For 10 crystals of four elements, the question is which one has a mean nearest-neighbour distance of 2.512 Å, give or take 0.020 Å. The mean nearest-neighbour distance of each candidate is calculated in turn with r2SCAN in VASP. For each candidate, the table gives the mean atomic mass, which is known beforehand.

```
candidate           mean atomic mass (u)
Al2Ga4AsP5 (P1)                     46.9
Zr2V3W4Mo (Cmm2)                   116.7
La2TiPbO6 (P4/mmm)                  62.9
NaFeSb2O6 (R3)                      41.8
ZrSnPb2O6 (Cm)                      72.0
CdCu2GeTe4 (P1)                    102.8
Cd4P6ICl (C2)                       66.5
Ga4Bi2SbP (I-42m)                  106.2
TiCo3Ru3Mo (P4mm)                   78.0
Mg2SiGeO6 (Cm)                      24.5
```

Earlier results for crystals of four elements show that those with a higher mean atomic mass mostly have a larger mean nearest-neighbour distance. This guides the choice of candidates.

A first calculation for ZrSnPb2O6 yields a mean nearest-neighbour distance of 2.108 Å. Since the value is below the target, a candidate with a higher mean atomic mass is chosen: Zr2V3W4Mo, at 116.7 u. Its result is 2.620 Å. Following a straight line through the previous two results, a mean atomic mass of about 107.3 u should hit the target. The candidate nearest to that is Ga4Bi2SbP (106.2 u), giving 2.520 Å. This crystal is the one that was looked for, found after three runs.